We require the biaxial strain in the (10-10) plane that brings the mean nearest-neighbour distance of Ba2LaTaO6 (R-3) to 2.1953 Å (tolerance 0.0010 Å). Runs were made with MACE at the MACE-MPA-0 level. Runs are limited to -2.4, -1.2, 0, +1.2 and +2.4 %, and no intermediate settings are available.

At 0 % the result is 2.2069 Å. The result stands too high, and stretching a crystal usually moves its atoms apart. On that basis -2.4 % is chosen next and gives 2.1960 Å. The value falls within tolerance, which concludes the search after two runs.